The task is to pick from 9 crystals that contain aluminium the one whose formation energy comes within 0.070 eV/atom of -0.345 eV/atom. Calculations with SevenNet-l3i5 in SevenNet 0.13.0 are run for one candidate at a time.

The volume per atom of every candidate is already known from earlier calculations, and the values are collected in the following table.

```
candidate    structure  volume per atom (Å³)
AlFe3Ni3Sb        Amm2                  12.6
SrAl2Ga2          C2/m                  22.1
AlCu2Pt           Cmmm                  13.6
YSc2AlN4        I4/mmm                  11.8
LuAl2InO6       P4/mmm                  10.0
Al5Ni           P4/mmm                  14.8
AlCuO2           I-42d                  11.4
Al2Sb4As3P3       P3m1                  29.9
Al5In2P7         I-4m2                  22.4
```

The search is guided by a trend seen in earlier results for crystals that contain aluminium. In these, the ones with a larger volume per atom mostly have a higher formation energy as well. The search opens with YSc2AlN4, whose formation energy is -1.565 eV/atom. That falls short, so we pick a candidate with a larger volume per atom, namely SrAl2Ga2 (22.1 Å³), which yields -0.346 eV/atom. With this result the search ends, since the crystal matches the target of -0.345 eV/atom.